Which of the 11 crystals of the Cu3Au type has a density of 5.6 g/cm³, to within 0.4 g/cm³? The density is calculated for one candidate at a time with PBE in VASP 6.6.1. Each candidate's mean atomic mass has already been determined and is shown in the following table.

| candidate | mean atomic mass (u) |
|---|---|
| W3N | 141.38 |
| Zn3Cl | 57.90 |
| Sr3Cd | 93.82 |
| CsTa3 | 168.94 |
| TiPd3 | 91.78 |
| Ge3Se | 74.22 |
| SrBr3 | 81.83 |
| GdMn3 | 80.52 |
| NaMo3 | 77.71 |
| AlAs3 | 62.94 |
| Ta3Se | 155.46 |

In earlier results for crystals of the Cu3Au type, crystals whose mean atomic mass is higher mostly have a density that is higher as well. This trend steers the search.

We begin with TiPd3, which gives 10.1 g/cm³. Since the value is too high, Zn3Cl is tried next because of its lower mean atomic mass of 57.90 u. Its result is 4.8 g/cm³. From the last two results, a linear estimate places the target at about 63.01 u in mean atomic mass. Among those left, AlAs3 is nearest, with 62.94 u, and returns 5.5 g/cm³. This is the crystal the search was looking for, so it ends here.